# Identification of a crystal with a target band gap among crystals that contain oxygen

Among 9 crystals that contain oxygen, one is to be found whose band gap equals 4.364 eV within a tolerance of 0.100 eV. The candidates are calculated one after another, with PBEsol in VASP.

Earlier calculations give the formation energy of the candidates, which is tabulated below.

```
candidate         structure  formation energy (eV/atom)
AgSbTeO                P3m1                      -0.153
ScBi3O6                P3m1                      -1.741
GeSnO3     cubic perovskite                      -1.088
CdHgO2                 P3m1                      -0.627
Th2SiGeO8             I-4m2                      -3.168
ReWPb2O6              Fm-3m                      -1.440
LiCdPO4                Pnma                      -2.123
SnSiO4             P2_12_12                      -2.138
NaLiCo2O4              Pmm2                      -1.357
```

Among crystals that contain oxygen, a higher formation energy has mostly been found to go with a smaller band gap. The choice of candidates is guided accordingly.

A first calculation is made for AgSbTeO, giving 0.000 eV. A value below the target calls for a crystal with a lower formation energy. The choice falls on SnSiO4 (-2.138 eV/atom), which yields 2.467 eV. As the result is too low, Th2SiGeO8 is taken next, its formation energy of -3.168 eV/atom being lower. The calculation gives 4.383 eV. The search is concluded here, as this crystal gives the required value.